At which share of S replaced by Se does SiS2 (CdI2 type) attain a volume per atom of 18.841 Å³, to within 0.200 Å³? This was determined from PET-OMat-S+D3(BJ) calculations performed with UPET. Calculations are available only at the following settings: 0, 25, 50, 87.5 and 100 %.

The first run, at 50 %, gives 19.803 Å³.

As the result lies above the target and a single run does not indicate which way to proceed, we tried 87.5 %, which gives 21.133 Å³.

Drawing a straight line through the two most recent runs gives an estimate of about 23 %. The nearest setting available is 25 %, which yields 18.949 Å³.

This agrees with the target of 18.841 Å³ within the tolerance, and the search ends after three runs.